Which of 9 crystals of space group P2/m that contain sulfur has a formation energy of −0.4667 eV/atom, within 0.0200 eV/atom? Each candidate is calculated in turn. The calculations use LDA in CP2K.

Each candidate already has a calculated volume per atom. The values are as follows.

```
candidate  volume per atom (Å³)
Bi4Te4SeS                30.700
Zn3SeS2                  16.821
Sn3SeS2                  23.971
BiSbTeS2                 26.235
Sb4Te4SeS                29.001
Al2Si2TeS                23.514
Pb3SeS2                  25.368
TiSnSe2S2                21.130
Sb2TeSeS                 26.379
```

Earlier results cover crystals of space group P2/m that contain sulfur. In them, a higher formation energy usually accompanies a larger volume per atom. That trend guides which candidate comes next.

First candidate: Sb4Te4SeS. The calculation gives −0.1916 eV/atom.

Too high. The next pick is Sn3SeS2, whose volume per atom is smaller, at 23.971 Å³. The result is −0.4406 eV/atom.

The last two results define a straight line. It reaches the target at a volume per atom of roughly 23.444 Å³. Al2Si2TeS, at 23.514 Å³, is the nearest remaining crystal. It yields −0.4532 eV/atom.

This crystal is the one sought. The search ends.